Target for FeCoNi (I4mm): density of 8.667 g/cm³, tolerance 0.020 g/cm³. The setting varied is biaxial strain in the (100) plane. Calculations use EAM in LAMMPS. The available settings are -2, -1, 0, +1 and +2 %, and no others can be run.

At 0 % the result is 8.570 g/cm³. As stretching a crystal usually lowers its density, a value that is too low calls for a step toward -2 %. That run gives 8.764 g/cm³. A straight line through the last two runs reaches the target near -1.0 %. Nearest available setting -1 % gives 8.671 g/cm³. This is within tolerance of the target, so the search ends.